### Finding a chosen Debye temperature among crystals that contain molybdenum

Target: a Debye temperature of 544.4 K, within 10.0 K, for one of 11 crystals that contain molybdenum. Calculations are done one at a time with HSE06 in the unnamed plane-wave code. Earlier calculations give the mean nearest-neighbour distance of each candidate:

```
candidate,mean nearest-neighbour distance (Å)
CrMoP2 (P-3m1),2.343
VMoGe4 (Cmme),2.639
InMo3 (P4/mmm),2.720
VMoSi2Ge2 (Aem2),2.584
TaW2Mo3 (P4/mmm),2.733
NbMoSi (P-62m),2.551
WMo3N4 (P-3m1),2.142
WMoSiGe3 (Amm2),2.629
NbMoSi4 (C2/m),2.621
TaMoN2 (Pmma),2.171
Pt4Mo (I4/m),2.730
```

Choice of candidate uses a trend from earlier results: among crystals that contain molybdenum, those with a larger mean nearest-neighbour distance mostly have a lower Debye temperature.

Run 1 is CrMoP2. Result: 705.8 K.

Since the value is too high, a crystal with a larger mean nearest-neighbour distance is chosen next. This is VMoSi2Ge2, with 2.584 Å, and it gives 626.6 K.

To bring the value down, InMo3 is chosen (mean nearest-neighbour distance 2.720 Å, larger). Result: 387.9 K.

Linear estimate: target at a mean nearest-neighbour distance near 2.631 Å. Of the remaining candidates, WMoSiGe3 at 2.629 Å comes closest. Result: 562.7 K.

A straight line through the last two results puts the target at a mean nearest-neighbour distance of about 2.639 Å. Nearest among those left is VMoGe4 (2.639 Å), which gives 538.8 K.

Search ends at VMoGe4, which gives 538.8 K.